This part of the work searches over biaxial strain in the (010) plane for Hf3Se2S4 (Cm) until its mean nearest-neighbour distance matches 2.5624 Å to within 0.0005 Å, using PBE+D3(BJ) calculations in VASP 6.6.1. Runs are only possible at -1, -0.5, 0, +0.5 and +1 %.

At 0 %, the starting point, the result is 2.5581 Å.
So far the result is too low. Since stretching a crystal usually moves its atoms apart, we moved to +0.5 % next, and that gave 2.5604 Å.
A linear estimate from the last two runs points to about +0.93 %. The nearest available setting is +1 %, and it gives 2.5624 Å.
That result falls inside the tolerance, which completes the search.

Here are all the runs so far, in the order they were made.

```
strain (%),mean nearest-neighbour distance (Å)
0,2.5581
0.5,2.5604
1,2.5624
```